The task: among 9 crystals of space group R-3m, find one whose mean nearest-neighbour distance is 1.922 Å, within 0.030 Å. We run PBEsol in VASP 6.6.1 for one crystal at a time.

Here is the mean atomic mass of each candidate. These values are already known.

| candidate | mean atomic mass (u) |
|---|---|
| La2CCl | 81 |
| KLiI2O8 | 36 |
| MgTiN2 | 25 |
| SnC | 65 |
| Zr3HfSe8 | 90 |
| LaOF | 58 |
| Zr3Hf2C5 | 69 |
| Y2Al3In3N8 | 45 |
| B13N2 | 11 |

Earlier results give us a rule of thumb for crystals of space group R-3m. When the mean atomic mass is higher, the mean nearest-neighbour distance is mostly larger too. This guides which candidate we try. First candidate: Zr3HfSe8. Its mean nearest-neighbour distance is 2.666 Å. That is too high. So next we pick a crystal with a lower mean atomic mass: KLiI2O8, at 36 u. It gives 1.904 Å. So the search ends here, after two runs. This is the crystal we wanted.